**Locating the biaxial strain in the (001) plane that yields the required maximum zone-centre phonon frequency without LO shift in BaSnO3 (cubic perovskite)**

The aim is to find the biaxial strain in the (001) plane at which the maximum zone-centre phonon frequency without LO shift of BaSnO3 (cubic perovskite) reaches 657.6 cm⁻¹, to within 6.0 cm⁻¹. This is determined from calculations with rev-vdW-DF2 in CP2K. The settings open to calculation are limited to -3, -2, -1 and 0 %.

The initial calculation, at 0 %, returns 543.2 cm⁻¹.

A value below the target from the first run, taken at an end of the range, leaves only one direction open. Next in that direction is −1 %, with a result of 582.3 cm⁻¹.

On a linear estimate from the two latest runs, the target lies near −2.9 %. The nearest setting is −3 %, giving 656.4 cm⁻¹.

As this is within the tolerance around the target, the search ends.